Screening crystals of space group P-3m1 by minimum direct gap

Among 9 crystals of space group P-3m1, one with a minimum direct gap of 2.2 eV to within 0.1 eV is sought. Each candidate in turn is calculated with PBE in FLEUR. The crystal structures had been relaxed beforehand with PBEsol. The following table gives the known mean atomic mass of every candidate.

| candidate | mean atomic mass (u) |
|---|---|
| CaCd2P2 | 65.4 |
| SrCd2P2 | 74.9 |
| CaBe2P2 | 24.0 |
| BaCd2P2 | 84.8 |
| Li2CuBr3 | 52.9 |
| Pb3Te2Se | 159.3 |
| Al2BN3 | 17.8 |
| SrZn2P2 | 56.1 |
| Ba2GeTe3 | 121.7 |

The choice of candidates rests on earlier results for crystals of space group P-3m1: in these, a higher mean atomic mass usually comes with a smaller minimum direct gap.

Ba2GeTe3 is taken first, with a result of 0.6 eV. Since the value is too low, SrZn2P2 is chosen next for its lower mean atomic mass of 56.1 u. It yields 1.0 eV. Too low a result calls for a lower mean atomic mass. The choice falls on Al2BN3, whose mean atomic mass is 17.8 u, and it gives 4.0 eV. A straight line through the last two results puts the target at a mean atomic mass of about 40.8 u. Among the crystals left, Li2CuBr3 comes nearest, with 52.9 u, and it gives 2.1 eV. The result agrees with 2.2 eV within the tolerance, which identifies this crystal as the one sought.